**Pressure needed to reach a target Fermi velocity for NbN (rock salt)**

Using Quantum ESPRESSO with PBE, we look for the pressure at which the Fermi velocity of NbN (rock salt) comes to 8.53 ×10⁵ m/s, to within 0.03 ×10⁵ m/s. Sampling is restricted to 0, 4, 8 and 12 GPa, with nothing in between.

Starting at 0 GPa yields 8.35 ×10⁵ m/s. Starting from an extreme setting gave a value that was too low. That leaves settings on one side only, and 8 GPa comes next, with a result of 8.60 ×10⁵ m/s.

From the last two results, a straight line suggests roughly 5.8 GPa. The nearest choice is 4 GPa, which gives 8.47 ×10⁵ m/s. No setting meets the tolerance. The neighbouring settings 4 GPa and 8 GPa bracket the target of 8.53 ×10⁵ m/s, but neither result lies close enough. Closest is 4 GPa, at 8.47 ×10⁵ m/s. A straight line between the two results reaches the target at about 5.8 GPa.